For Bi2S3 (single layer), we search for the biaxial strain in its plane that brings the band gap to 0.704 eV within 0.020 eV. Each run is a PBEsol calculation in ABINIT. Keep in mind that calculations can be run only at 0, +1.2, +2.4 and +3.6 %, so the answer has to be one of these settings.

The first run, at 0 %, gives 1.010 eV. Because the first run already sat at the end of the range and came out too high, every remaining setting lies on one side of it. We therefore continued with +1.2 % and obtained 0.907 eV. A linear estimate from the last two runs puts the target near +3.6 %. We run at +3.6 %, the closest setting available, and get 0.702 eV. That is close enough to the target of 0.704 eV, and the search stops after three runs.